The target was a film height of 3.179 Å for ReMoS4 (single layer), within 0.008 Å, reached by varying the biaxial strain in its plane. The calculations used PBE in the unnamed plane-wave code. Runs were possible only at -1.6, -0.8, 0, +0.8 and +1.6 %.

The first run, at 0 %, gave 3.267 Å.

The value was above the target. With a single run the direction was unknown, so a second run followed at -1.6 %, giving 3.329 Å.

A straight line through the two latest runs gave about +2.27 % for the target, so the next run was at +1.6 %, the closest available. It gave 3.176 Å.

That met the target of 3.179 Å within the tolerance, which closed the search.